The task is to pick out, from 11 crystals that contain mercury, a crystal whose maximum zone-centre phonon frequency without LO shift is 371.3 cm⁻¹ within 10.0 cm⁻¹. Each candidate is calculated in turn with MACE-MPA-0, using MACE.

The table below lists the bulk modulus for each candidate, taken from earlier calculations.

```
candidate    structure  bulk modulus (GPa)
Mg2HgS3           P3m1                  54
Zn3HgO4           P3m1                 108
MgHg4S5            R3m                  49
Hg3P2            Pn-3m                  49
Ba2CdHgO4       Pmn2_1                  54
Mn2Hg2SeS3         R3m                  43
Al4FeHgSe8       F-43m                  64
LiHgO           P4/mmm                  69
Al5Hg             P2/m                  65
Be3HgTe2S2         R3m                  55
Hf4Hg3SnO12       Im-3                 173
```

For crystals that contain mercury, earlier results suggest that the bulk modulus and the maximum zone-centre phonon frequency without LO shift mostly rise together: a higher bulk modulus tends to mean a higher maximum zone-centre phonon frequency without LO shift. I chose the candidates with this in mind.

1. Starting with Hf4Hg3SnO12, the result was 711.6 cm⁻¹.
2. The value is too high, so the next choice was LiHgO, whose bulk modulus is lower at 69 GPa. It came out at 400.5 cm⁻¹.
3. From the two latest results, a straight line suggests a bulk modulus of roughly 59 GPa. Among the remaining candidates, Be3HgTe2S2 is closest with 55 GPa. Its result was 513.7 cm⁻¹.
4. The result for Be3HgTe2S2 did not follow the rule of thumb and moved away from the target. The bulk modulus is clearly not the only thing that matters, so I kept going. Since the result is above the target, I moved to a lower bulk modulus and took MgHg4S5 (49 GPa), which gave 319.1 cm⁻¹.
5. The value is too low, so the next choice was Mg2HgS3, whose bulk modulus is higher at 54 GPa. It came out at 373.3 cm⁻¹.

That matches the target of 371.3 cm⁻¹ within the tolerance, so this is the crystal I was looking for. It took five runs to find it.